### Target minimum direct gap within crystals of space group Pm

Using HSE06 in VASP 6.6.1, candidates from 13 crystals of space group Pm are calculated in turn to find a minimum direct gap of 0.476 eV, within 0.100 eV. Geometries come from an earlier relaxation with r2SCAN. Each candidate is listed with its mean atomic mass, which is already known.

| candidate | mean atomic mass (u) |
|---|---|
| Nb2SnPb3O9 | 71.34 |
| HfSi2GeO8 | 36.27 |
| In2AsP | 83.88 |
| ZrSi2GeO8 | 29.00 |
| In6As5P | 91.21 |
| Ti2SnPb3O9 | 65.34 |
| TiSi2GeO8 | 25.39 |
| In3SbAsP | 95.35 |
| ScGaIn2N4 | 50.04 |
| Si5Ge7 | 54.07 |
| Nb2VPO10 | 30.55 |
| ZrHfGe2O8 | 45.25 |
| ZrTi2Pb3O9 | 63.50 |

Earlier results for crystals of space group Pm show that those with a higher mean atomic mass mostly have a smaller minimum direct gap. This guides the choice.

The search begins with Nb2VPO10, whose minimum direct gap is 2.378 eV.

Since the value is too high, ZrTi2Pb3O9 is tried next for its higher mean atomic mass of 63.50 u. It gives 3.545 eV.

ZrTi2Pb3O9 breaks the rule of thumb: its result lies further from the target. The mean atomic mass does not settle everything, and the search continues. Since the value is too high, In3SbAsP is tried next for its higher mean atomic mass of 95.35 u. It gives 0.164 eV.

The last two results give a linear estimate of about 92.41 u for the mean atomic mass. Among the remaining crystals In6As5P is closest, at 91.21 u. It gives 0.529 eV.

Found after four runs: this crystal is within the tolerance of the target value.